The effective hole mass of WMoSe4 (P-6m2) should come to 0.81 mₑ, within 0.01 mₑ. I searched for the biaxial strain in the (0001) plane that does this, using LDA in PySCF 2.15.1. The structures were relaxed with PBE+D3(BJ) before these calculations. The calculations can only be done at -1, 0, +1 and +2 %, so those are the values to pick from.

I started at 0 %. That gave 0.83 mₑ. That was above the target, and one run can't show the direction. A second run at -1 % gave 0.89 mₑ.

That went the wrong way. So I tried +2 %, on the other side. It gave 0.74 mₑ. A linear estimate from the last two runs puts the target near +0.6 %. I used +1 %, the closest setting available. The result was 0.78 mₑ. No setting hits the target. 0 % and +1 % sit next to each other, and 0.81 mₑ falls between their results. Neither is close enough. The best is 0 % at 0.83 mₑ. Linear interpolation puts the target at about +0.4 %.